### Finding the pressure that gives GeN2 (Pa-3) a target minimum optical phonon frequency

At what pressure does the minimum optical phonon frequency of GeN2 (Pa-3) come to 221 cm⁻¹, within 1 cm⁻¹? To find out, we ran PBEsol calculations in the unnamed code at several settings. Only the settings 0, 5, 10, 15 and 20 GPa are available for runs, so the search is limited to these.

The first run, at 10 GPa, gives 224 cm⁻¹. That is above the target. To see which way the value moves, we also ran at 0 GPa and obtained 217 cm⁻¹.

The linear estimate from the last two runs is about 5.7 GPa. The closest setting we can use is 5 GPa, which yields 221 cm⁻¹. This meets the tolerance, and the search is finished.